For Mg2Zn3Cd3O8 (P3m1), the strain along [0001] under uniaxial stress is sought at which the volume per atom equals 12.978 Å³ to within 0.006 Å³. The runs use LDA in SIESTA. Calculations can be done at -2.4, -1.2, 0, +1.2 and +2.4 % and at no other setting.

The first run, at 0 %, gives 13.004 Å³.

It is known that stretching a crystal usually gives it more volume. With the current value too high, the search continues at -1.2 %, which yields 12.975 Å³.

With this value the target of 12.978 Å³ is met, and no further run is needed.

Between the runs, an interpolation gives about -1.08 % as the setting for exactly 12.978 Å³.